At which share of Sc replaced by Zr does the lattice parameter a of ScRuP (P-62m) reach 6.3828 Å, within 0.0040 Å? Calculations with LDA in SIESTA can answer this. Runs were possible at a fixed set of settings only. These were 0, 33.3, 66.7 and 100 %.

We start at 33.3 %. The result is 6.4289 Å. That is too high. One run does not show which way to go, so we try 0 %. It gives 6.4558 Å. A straight line through the last two runs hits the target at about 90 %. The nearest available setting is 100 %. It gives 6.3852 Å. That is within the tolerance, and the search ends.